Which of 12 crystals that contain lanthanum has a density of 8.4 g/cm³, within 0.3 g/cm³? Candidates were calculated one at a time using PET-MAD-S 1.6 in UPET.

The mean atomic mass was known for each candidate in advance:

\begin{tabular}{lrr}
\hline
candidate & structure & mean atomic mass (u) \\
\hline
La2NCl3 & Ibam & 66.4 \\
LaB6 & Pm-3m & 29.1 \\
LaPt2GeAs & Pmm2 & 135.3 \\
LaNbO4 & I4\_1/a & 49.3 \\
LaRu2Si2 & I4/mmm & 79.4 \\
LiLaCu2P2 & P-3m1 & 55.8 \\
LaYN2 & P4/mmm & 64.0 \\
LaSc3 & Fm-3m & 68.4 \\
LaScSi2O7 & C2 & 32.0 \\
LaYPt4Sn4 & P4mm & 148.3 \\
Cs2NaLaCl6 & Fm-3m & 64.0 \\
LaPd2Sb2 & P4/nmm & 119.1 \\
\hline
\end{tabular}

The candidates were ordered using a trend found in earlier results for crystals that contain lanthanum: those with a higher mean atomic mass mostly had a higher density.

A first calculation for LaRu2Si2 returned 7.3 g/cm³.

Since the value fell short of the target, LaPd2Sb2 was chosen for its higher mean atomic mass of 119.1 u. The result was 8.6 g/cm³.

This crystal matched the requirement, and the search ended after two runs.